**Which biaxial strain in the (001) plane gives GaIn3P4 (Amm2) the wanted in-plane stress**

The aim is the biaxial strain in the (001) plane at which the in-plane stress of GaIn3P4 (Amm2) comes to 1.35 GPa, within 0.10 GPa. The runs use PBEsol in VASP. Calculations are available only at -1.5, -0.75, +0.75 and +1.5 %.

Starting at +0.75 %, the value is 0.71 GPa.

It is known that more stretching needs more tensile stress. The value so far is too low, so the search continues with +1.5 %, which yields 1.40 GPa.

This is within the tolerance, so the search ends.

Between the runs, interpolation gives about +1.446 % for a value of exactly 1.35 GPa.